This search looked for the pressure that brought the volume per atom of Zr3Ti5Si8 (Pmm2) to 15.87 Å³, with a tolerance of 0.04 Å³, using PBE in Quantum ESPRESSO 7.5. Runs were possible only at the following settings: 0, 2, 4 and 6 GPa.

Starting at 4 GPa, the calculated value was 15.62 Å³.

At this point the result was too low. It is known that pressure lowers the volume per atom. The search therefore moved to 0 GPa, which gave 16.15 Å³.

The last two runs, joined by a straight line, pointed to about 2.1 GPa. At 2 GPa, the closest available setting, the result was 15.88 Å³.

With the result within the tolerance around the target of 15.87 Å³, the search was complete after three runs.